A search of crystals that contain vanadium for a prescribed degree of spin polarisation near the Fermi level

Among 12 crystals that contain vanadium, one is sought whose degree of spin polarisation near the Fermi level equals 58.6 % to within 3.0 %. Candidates are calculated in turn with RPBE, using SIESTA 5.4.2. Structural relaxation preceded these calculations and was carried out with PBEsol.

The following table gives the mean atomic mass of every candidate, which is available beforehand:

```
candidate         mean atomic mass (u)
VO2 (P4_2/mnm)                      28
Zr2VN (P6_3/mmc)                    62
Na2VCS (P-6m2)                      28
TiVO4 (Cmmm)                        27
NbVO4 (I-4m2)                       35
HfVN2F2 (Pm)                        49
Y2V2AlSb (Amm2)                     71
VMnPb2O6 (Pmm2)                     62
VRuO3 (R32)                         40
VO2 (rutile)                        28
Rb2VCS (P-6m2)                      53
VIn2CS (P-6m2)                      65
```

Among crystals that contain vanadium, a higher mean atomic mass has generally gone together with a lower degree of spin polarisation near the Fermi level in earlier results, and the search makes use of this. Starting with VIn2CS, one obtains a degree of spin polarisation near the Fermi level of 49.5 %. Since the value is too low, Zr2VN is calculated next, its mean atomic mass (62 u) being lower. The result is 29.1 %. This runs counter to the guiding tendency: Zr2VN is further from the target than before. The mean atomic mass accounts for the result only in part, and the search continues. A lower mean atomic mass is called for, as the last value was too low. For HfVN2F2, with a mean atomic mass of 49 u, the calculation gives 100.0 %. On a linear estimate from the two most recent results, the target corresponds to a mean atomic mass near 57 u. The closest remaining candidate is Rb2VCS, at 53 u. Its result is 57.0 %. This value agrees with the target of 58.6 % within the tolerance, so this crystal is the one sought.